# Adjusting biaxial strain in its plane to reach a target band gap in WSe2 (single layer)

Target: a band gap of 2.07 eV for WSe2 (single layer), within 0.02 eV. Setting varied: biaxial strain in its plane. Method: GFN1-xTB in tblite. Only the settings -0.5, 0, +0.5 and +1 % can be used here, so any value in between has to be judged from these runs.

Run 1 is at 0 % and yields 2.04 eV.

That is too low, and a single run does not tell us which way to move. A second run at +1 % gives 1.89 eV.

The last change took us further from the target. Running instead at −0.5 %, on the opposite side, gives 2.12 eV.

Between the neighbouring settings −0.5 % and 0 % the result passes through the target of 2.07 eV, but neither setting lands inside the tolerance. The best available is 0 %, giving 2.04 eV. A straight-line estimate places the crossing near −0.19 %.